The biaxial strain in the (11-20) plane is sought at which Y2O3 (P-3m1) has a density of 5.58 g/cm³, to within 0.01 g/cm³. The density is calculated with PBEsol using SIESTA 5.4.2. Runs can be performed at 0, +1, +2 and +3 %, and at no other setting.

A first calculation at 0 % gives 5.63 g/cm³.

It is known that stretching a crystal usually lowers its density. As the value was too high, the search moved to +1 %, and the result was 5.58 g/cm³. This meets the target within the tolerance. In total, two runs were needed.